Using AM05 in SIESTA, the Young's modulus of 10 crystals that contain rubidium is calculated one at a time until one comes to 31 GPa, within 1 GPa. For reference, these are the formation energies of the candidates, known from earlier calculations:

```json
[
  {"candidate": "Rb3K3Ag2O2", "structure": "P-4m2", "formation energy (eV/atom)": -0.559},
  {"candidate": "Rb3K3Cu2O2", "structure": "P-4m2", "formation energy (eV/atom)": -0.345},
  {"candidate": "RbAu3PBr", "structure": "P3m1", "formation energy (eV/atom)": -0.226},
  {"candidate": "Rb2GaInSe4", "structure": "I-42m", "formation energy (eV/atom)": -0.998},
  {"candidate": "Rb2ScInSe4", "structure": "I-42m", "formation energy (eV/atom)": -1.273},
  {"candidate": "Rb3NaF4", "structure": "Pm-3m", "formation energy (eV/atom)": -2.789},
  {"candidate": "RbKCd2F6", "structure": "Fm-3m", "formation energy (eV/atom)": -2.463},
  {"candidate": "Rb2Au6P2IBr", "structure": "P3m1", "formation energy (eV/atom)": -0.209},
  {"candidate": "RbNa3F4", "structure": "Pm-3m", "formation energy (eV/atom)": -2.738},
  {"candidate": "RbIO4", "structure": "F-43m", "formation energy (eV/atom)": -0.401}
]
```

Among crystals that contain rubidium, a higher formation energy has mostly gone with a lower Young's modulus in earlier results. That helped decide which candidate to try.

1. The first calculation, for RbKCd2F6, gave 61 GPa.
2. That is too high, so the next candidate has a higher formation energy: Rb3K3Cu2O2, with -0.345 eV/atom. It gave 31 GPa.

With 31 GPa, Rb3K3Cu2O2 meets the target of 31 GPa. In all, this took two runs.